## Worked example: finding the biaxial strain in the (100) plane at which MoO3 (Pnma) reaches a chosen band gap

The task: find the biaxial strain in the (100) plane at which MoO3 (Pnma) has a band gap of 3.74 eV, give or take 0.02 eV. Each trial is a DSH calculation run in VASP. Before these calculations, the crystal structures had been relaxed with r2SCAN+rVV10. For this exercise, a calculation can be done at -0.8, 0, +0.8 and +1.6 %, but not in between or beyond these values.

As a starting point we take +1.6 %, which gives 4.18 eV. We began at one end of the range and got a value above the target. The search can only continue in one direction now. Trying 0 % gives 3.88 eV. A straight line through the last two runs reaches the target at about -0.75 %. The nearest available setting is -0.8 %, and it gives 3.73 eV. That is close enough to the target of 3.74 eV, and we can stop.